At what biaxial strain in the (001) plane does the minimum direct gap of Ge3SnSe2S2 (Pm) come to 0.964 eV, within 0.010 eV? Calculations with rev-vdW-DF2 in Quantum ESPRESSO answer this. The computed data cover only the settings -1.6, -0.8, 0, +0.8 and +1.6 %.

The search starts at 0 %, with 1.006 eV. To learn which way lowers the value, which is too high, a second run at +0.8 % follows, with 1.014 eV.

Reversing direction, the next run at -0.8 % yields 0.962 eV. As this lies within the tolerance, no further runs are needed. The search took three runs.